Finding the strain along [010] under uniaxial stress at which the volume per atom of CuAgO4 (Imma) is 14.36 Å³, within 0.01 Å³, took several MACE-MPA-0 calculations in MACE 0.3.16, which I describe below. Runs are possible only at -1, 0, +1 and +2 %, so that is the set of settings to choose from.

I started at 0 % and got 14.26 Å³. The value so far was too low, and since stretching a crystal usually gives it more volume, the next setting had to lie on the side that corrects this. I chose +1 %, which gave 14.32 Å³. On a straight line through the previous two points the target falls at about +1.7 %. Taking the nearest setting, +2 %, gave 14.37 Å³. Since this lies within the tolerance, the search was complete after three runs.